The question was at which biaxial strain in the (0001) plane the density of states near the Fermi level of Y2C (R-3m) reaches 0.86 states/eV per atom, to within 0.01 states/eV per atom. I've tried to answer it with PBEsol calculations in Elk. The set-up only allows runs at -3, -2, -1 and 0 %, so I can't check any intermediate values.

I started at 0 %, which gave 0.92 states/eV per atom. The first run used a setting at one end of the range, and its result was too high. That leaves only the settings on one side, so I tried -1 % next, which gave 0.89 states/eV per atom. Drawing a straight line through the last two results gives about -2.0 % for the target. The closest setting I could use was -2 %, and there the result was 0.86 states/eV per atom. That falls within the tolerance, so no further runs were needed.